The volume per atom of Ge (diamond) depends on the share of Ge replaced by Si. We seek the setting that gives 23.75 Å³, within 0.20 Å³, using calculations with PBE in VASP. The admissible settings for a run are 0, 37.5, 50, 75 and 100 %. No other values can be treated.

The calculation at 50 %, our starting point, gives 21.91 Å³.

This is too low. With a single run the direction is not yet known, so a second run is made at 0 %. It gives 23.86 Å³. This lies within the tolerance of the target, and the search ends here after two runs.